At which biaxial strain in the (001) plane does the in-plane stress of BiSbTe3 (P2_1/m) come to −0.70 GPa, within 0.07 GPa? Calculations with LDA in VASP 6.6.1 answer this. Results are available for -1, -0.5, +0.5 and +1 %, and nowhere in between.

A first calculation at −0.5 % yields −0.34 GPa.

So far the result is too high, and more stretching needs more tensile stress. This points to −1 % as the next setting. It gives −0.69 GPa. This is within the tolerance, so the search ends here.